We search for the strain along [010] under uniaxial stress that brings the volume per atom of Ga6Bi5Sb (Cm) to 31.036 Å³, within 0.050 Å³, using PET-MAD-S 1.6 calculations in UPET 0.3.1. Only the settings -4.5, -3, -1.5 and 0 % are accessible to the calculations.

Starting at 0 %, the result is 31.586 Å³. Because stretching a crystal usually gives it more volume, a value that is too high points to the next setting, -1.5 %. It gives 31.369 Å³. Fitting a straight line to the last two runs puts the target near -3.8 %. At -4.5 %, the nearest available setting, the result is 30.879 Å³. A straight line through the last two runs reaches the target at about -3.5 %. The nearest available setting, -3 %, gives 31.129 Å³. None of the available settings meets the target. The results for -4.5 % and -3 %, which are neighbours, enclose 31.036 Å³ but both lie outside the tolerance. Of the two, -3 % is closer, with 31.129 Å³. Linear interpolation gives an estimate of about -3.6 %.